### Adjusting biaxial strain in the (001) plane to reach a given density in Th2SbN2 (I4/mmm)

For Th2SbN2 (I4/mmm), the biaxial strain in the (001) plane giving a density of 9.105 g/cm³, within 0.020 g/cm³, is located through r2SCAN+SOC calculations in the unnamed plane-wave code. Only the following settings are available for runs: -3, -2, -1 and 0 %.

The search begins at 0 %, with a result of 8.987 g/cm³. The value is too low. Since stretching a crystal usually lowers its density, the next run uses -2 %, which gives 9.206 g/cm³. A straight-line estimate gives about -1.1 %. The nearest setting, -1 %, yields 9.095 g/cm³. This is close enough to 9.105 g/cm³. The search is complete.

The following table summarizes each run in the sequence in which it was carried out.

```json
[
  {"strain (%)": 0, "density (g/cm³)": 8.987},
  {"strain (%)": -2, "density (g/cm³)": 9.206},
  {"strain (%)": -1, "density (g/cm³)": 9.095}
]
```